This entry tracks a search over thickness of a film with (001) faces for TiSi2 (Fddd). The target is a work function of 3.716 eV within 0.005 eV, and each run uses PBEsol in VASP. Of all possible settings, only 4.2, 8.5, 12.7 and 17 Å can be used in a run.

Run 1, at 4.2 Å, comes out at 4.063 eV. With the starting run at the edge of the range and its value too high, all remaining candidates lie on one side. Result for 12.7 Å: 3.715 eV. That is within tolerance, so the search stops here.